At which pressure does the change in volume per atom of CuAgCl2 (P-4m2) come to -8.65 %, to within 0.40 %? This is answered here by PBE+D4 calculations using CP2K. Calculations are available only at the settings 1, 2, 3 and 4 GPa.

Starting at 3 GPa, the calculation yields -7.59 %. As the result is too high and a single run does not indicate the direction, a second calculation is performed at 2 GPa, yielding -5.27 %. The change moved the value away from the target. A run on the other side, at 4 GPa, gives -9.68 %. No available setting gives a result within the tolerance. The target of -8.65 % lies between the results for 3 GPa and 4 GPa, which are neighbouring settings, but neither result is close enough. The closest is obtained at 4 GPa, with -9.68 %. A straight line between the two results reaches the target at about 3.5 GPa.

The runs described above are listed below in the order in which they were carried out.

```
pressure (GPa),change in volume (%)
3,-7.59
2,-5.27
4,-9.68
```